**Finding the biaxial strain in its plane that gives MoS2 (single layer) a chosen mean nearest-neighbour distance**

Runs with PET-OMAD-S in UPET are used to find the biaxial strain in its plane that brings the mean nearest-neighbour distance of MoS2 (single layer) to 2.396 Å, within 0.001 Å. The choice is limited to -1.6, -0.8, 0, +0.8 and +1.6 %, since runs are possible only there.

Starting at 0 %, the value is 2.390 Å. The value so far is too low. Since stretching a crystal usually moves its atoms apart, the next setting is +0.8 %, which gives 2.396 Å. That lies close enough to the target of 2.396 Å, and the search stops here.